Locating a crystal of required maximum zone-centre phonon frequency without LO shift among crystals of space group Fm-3m that contain copper

A crystal is sought among 11 crystals of space group Fm-3m that contain copper whose maximum zone-centre phonon frequency without LO shift lies within 4 cm⁻¹ of 244 cm⁻¹. The candidates are calculated in turn with PET-OMat-S, run in UPET 0.3.1.

Earlier calculations have already determined the volume per atom of each candidate. These values are listed here.

| candidate | volume per atom (Å³) |
|---|---|
| Cs2CuPbBr6 | 34.736 |
| Cu3Bi | 16.319 |
| GaCu7 | 12.180 |
| Na2CuPbBr6 | 32.861 |
| Cu3Ru | 12.532 |
| K2CuPbBr6 | 33.519 |
| Cu7Ge | 12.277 |
| Cu3Ir | 12.666 |
| Cu7Au | 12.669 |
| Rb2CuPbBr6 | 33.973 |
| Cu7Rh | 12.207 |

For crystals of space group Fm-3m that contain copper, earlier results suggest that a larger volume per atom usually comes with a lower maximum zone-centre phonon frequency without LO shift, so the choice follows that trend.

The calculation for Rb2CuPbBr6, the first candidate, gives a maximum zone-centre phonon frequency without LO shift of 160 cm⁻¹. The last value is too low. Choosing a smaller volume per atom leads to Cu7Au, with a volume per atom of 12.669 Å³, which gives 246 cm⁻¹. The search ends here after two runs: this crystal meets the target.